This entry searches 16 crystals of space group R-3 that contain oxygen for a band gap of 7.2 eV within 0.2 eV, calculating one candidate at a time by HSE06@PBE in GPAW. The structures used here had been relaxed beforehand with PBE, not with the method of the calculations themselves. Each candidate's mean atomic mass is given below. These values are known before the search starts.

```
candidate      mean atomic mass (u)
Y2AlGaO6                      37.05
NaBiO3                        55.99
Al2O3                         20.39
Sr2LaRuO6                     51.12
ZnSiO3                        28.29
Li8HfO6                       22.00
TaNbH2O6                      37.19
HfTeH2O6                      40.41
Sr2YRuO6                      46.12
KBiO3                         59.21
Na2TaAsO6                     39.78
Cd4SiGeSn2O12                 48.99
Ba2LaTaO6                     69.05
Li8PbO6                       23.91
MgSiO3                        20.08
LiBiO3                        52.78
```

The choice is guided by a trend seen earlier for crystals of space group R-3 that contain oxygen. Where the mean atomic mass is higher, the band gap is mostly smaller.

The first candidate is LiBiO3, and its band gap comes out as 2.4 eV. Too low. I therefore pick MgSiO3, whose mean atomic mass is lower at 20.08 u, and obtain 7.7 eV. The linear estimate through the last two points is a mean atomic mass of 23.16 u. The nearest candidate still open is Li8PbO6, with 23.91 u. The result is 3.8 eV. Drawing a straight line through the two latest results, I expect the target at a mean atomic mass of roughly 20.57 u. Among those left, Al2O3, at 20.39 u, is nearest, and I obtain 7.5 eV. From the last two results, a straight line points to a mean atomic mass of about 20.68 u. I take Li8HfO6, whose mean atomic mass of 22.00 u is the closest remaining, and get 7.2 eV. This crystal fits 7.2 eV, and it ends the search after five runs.